The task is to find which of 10 crystals of space group I-42m has a mean nearest-neighbour distance of 1.944 Å, to within 0.020 Å. The mean nearest-neighbour distance is calculated for one candidate at a time with PBEsol in Quantum ESPRESSO. The mean atomic mass of each candidate is already known and is listed below.

| candidate | mean atomic mass (u) |
|---|---|
| LiLaSn2O6 | 47.9 |
| Na3VO4 | 23.0 |
| ZnCu2GeSe4 | 72.6 |
| SiGe5Sn2 | 78.6 |
| TaW14Mo | 178.2 |
| AlGa2InP4 | 50.6 |
| Nb3P | 77.4 |
| Si7Sn | 39.4 |
| MgAg2GeSe4 | 78.6 |
| KScHf2O6 | 53.7 |

In crystals of space group I-42m, earlier calculations show the mean nearest-neighbour distance tending to be larger when the mean atomic mass is higher. Candidates are chosen with this in mind.

1. We began with Si7Sn, which gives 2.377 Å.
2. Since the value is too high, the search moves to a lower mean atomic mass and takes Na3VO4 (23.0 u), which yields 1.939 Å.

That identifies the crystal sought. The search is complete after two runs.